Among 13 point defects in crystals that contain scandium, we look for one with a defect formation energy of 1.7 eV, to within 0.4 eV. Each candidate is calculated in turn with PBE, using VASP.

For each candidate the outward shift of the neighbours is known from earlier calculations, and the values are as follows.

```
candidate	crystal structure	defect	mean outward shift of neighbours (Å)
ScPtSb	half-Heusler	Pt-on-Sc antisite, cell of 24 atoms	0.0
ScAlN2	R3m	Al vacancy, cell of 27 atoms	0.4
Ba6NaSc	P-6m2	Na-on-Ba antisite (site 1 of 2), cell of 24 atoms	0.0
Sc2Te2Se	P-6m2	Se-on-Te antisite, cell of 35 atoms	-0.1
Sc3AlN4	C2/m	Sc vacancy (site 1 of 2), cell of 31 atoms	0.1
ScVSi2S2	P4mm	Si-on-V antisite, cell of 24 atoms	0.0
ScTaMo4	F-43m	Mo-on-Sc antisite, cell of 24 atoms	0.0
Y2ScAlN4	P2/m	Y vacancy (site 1 of 2), cell of 31 atoms	0.1
YScAlN3	P3m1	Al-on-Y antisite, cell of 24 atoms	-0.1
ScTi3N4	Pm-3m	N vacancy (next to 2 Sc and 4 Ti), cell of 31 atoms	0.1
ScAl2InN4	P2/m	Al-on-In antisite, cell of 32 atoms	-0.1
Sc4InN5	C2/m	Sc vacancy (site 2 of 2), cell of 29 atoms	0.2
Ba2ScTaO6	Amm2	O vacancy (next to 1 Ta), cell of 29 atoms	0.1
```

Earlier results for point defects in crystals that contain scandium show that those with a larger outward shift of the neighbours mostly have a higher defect formation energy, and this guides the choice.

For the Sc vacancy in Sc3AlN4, the first candidate, the defect formation energy is 8.9 eV. We are above the target, so we move to a smaller outward shift of the neighbours and take the Al-on-Y antisite in YScAlN3 (−0.1 Å). The result is 1.4 eV. At 1.4 eV, the Al-on-Y antisite in YScAlN3 lies within the tolerance, so the search ends after two runs.